Finding the share of Sb replaced by P at which InSb (zinc blende) reaches a target lattice parameter a

For InSb (zinc blende), the aim is to find the share of Sb replaced by P at which the lattice parameter a comes to 6.6261 Å, within 0.0300 Å, using PBE calculations in VASP. Within this work, runs are possible at 0, 25, 50, 75 and 100 % and at no other settings.

At 50 %, the first run yields 6.2985 Å. The value is too low. Which way to move is not yet known from one run, so 75 % is tried next and gives 6.1307 Å.

A straight line through the last two runs reaches the target at about 1 %. The nearest available setting is 0 %, and it gives 6.6372 Å. Since this result is close enough to the target of 6.6261 Å, the search ends.